The aim was to find the biaxial strain in the (001) plane that brings the strain normal to the plane of BaSr2Ti3O9 (P4/mmm) to -1.64 %, within a tolerance of 0.20 %, on the basis of rigid-ion Morse calculations carried out in LAMMPS. Runs can be carried out only at -1.6, -0.8, +0.8 and +1.6 %, with no intermediate settings.

The first run, at -0.8 %, gives 0.85 %.

With the current value too high, the choice of the next setting follows from the fact that a crystal that is stretched in a plane usually gets thinner across it. Accordingly, +1.6 % is calculated next and yields -1.57 %.

This agrees with the target of -1.64 % within the tolerance, and the search therefore ends here.